Candidates from 11 films with (11-20) faces that contain tellurium are calculated one by one with PBE in GPAW 26.7.0 with local orbitals until one has an ionisation energy of 4.89 eV within 0.03 eV. From earlier calculations, the candidates have the following band gaps.

```json
[
  {"candidate": "SnPbTeS(11-20)", "crystal structure": "R3m", "film": "8.8 Å", "band gap (eV)": 0.98},
  {"candidate": "AgSbTeSe(11-20)", "crystal structure": "P3m1", "film": "8.5 Å", "band gap (eV)": 0.86},
  {"candidate": "Cd3Te2Se(11-20)", "crystal structure": "P3m1", "film": "4.6 Å", "band gap (eV)": 2.12},
  {"candidate": "BeCdHgTe3(11-20)", "crystal structure": "P3m1", "film": "6.7 Å", "band gap (eV)": 1.41},
  {"candidate": "PtTeSe(11-20)", "crystal structure": "P-3m1", "film": "3.9 Å", "band gap (eV)": 0.28},
  {"candidate": "GeTe(11-20)", "crystal structure": "R3m", "film": "6.3 Å", "band gap (eV)": 0.80},
  {"candidate": "GeSnTeS(11-20)", "crystal structure": "R3m", "film": "8.3 Å", "band gap (eV)": 0.92},
  {"candidate": "MgPbTeSe(11-20)", "crystal structure": "R3m", "film": "6.4 Å", "band gap (eV)": 0.74},
  {"candidate": "ZnCdTe2(11-20)", "crystal structure": "P3m1", "film": "9.0 Å", "band gap (eV)": 1.79},
  {"candidate": "CdPbTeSe(11-20)", "crystal structure": "R3m", "film": "4.4 Å", "band gap (eV)": 2.05},
  {"candidate": "GaAuTeS(11-20)", "crystal structure": "R3m", "film": "6.4 Å", "band gap (eV)": 0.48}
]
```

For films with (11-20) faces that contain tellurium, earlier results indicate that the ionisation energy is mostly higher where the band gap is larger. This guides the choice. We start with GaAuTeS(11-20), whose ionisation energy comes out as 4.74 eV. This is too low, so a crystal with a larger band gap follows: GeTe(11-20) (0.80 eV), which gives 4.91 eV. The search therefore ends here, with this crystal as the one sought.